The question is which of 8 crystals that contain yttrium has a density of 4.55 g/cm³, within 0.10 g/cm³. I calculated the density for one candidate at a time, with SevenNet-l3i5 in SevenNet. Below is the mean atomic mass of each candidate, known before the search.

| candidate | structure | mean atomic mass (u) |
|---|---|---|
| YScAl2O6 | P-3m1 | 28.38 |
| LaYCo2O6 | P-3m1 | 44.17 |
| YRu2P2 | I4/mmm | 70.60 |
| YNbO4 | I-4m2 | 40.97 |
| CsYSn2O6 | I-42m | 55.52 |
| Li4YNbO6 | C2 | 25.46 |
| Y3AlN4 | Pm-3m | 43.72 |
| YAsO4 | I4_1/amd | 37.97 |

I went by a trend seen in earlier results for crystals that contain yttrium. Those with a higher mean atomic mass mostly have a higher density.

The search began with Li4YNbO6. That gives 3.99 g/cm³. Too low, so I picked YAsO4, whose mean atomic mass is higher at 37.97 u. Its result is 4.62 g/cm³. This is the one. The search among the crystals stops here.